# Locating the share of Pt replaced by Ag at which Pt (fcc) reaches a target bulk modulus

Using PET-OMAD-S in UPET 0.3.1, we look for the share of Pt replaced by Ag at which the bulk modulus of Pt (fcc) equals 186.3 GPa to within 8.0 GPa. The choice is limited to 0, 25, 50, 75 and 100 %. Runs at other settings are not possible.

The search begins at 100 %, with a result of 112.5 GPa. Since the first run, at the very edge of the range, fell short of the target, the search could only move one way. The run at 75 % followed and returned 144.6 GPa. Following a straight line through the last two runs leads to roughly 43 %. The closest available setting, 50 %, yields 181.2 GPa. With this result inside the tolerance, the search is complete. It took three runs in total.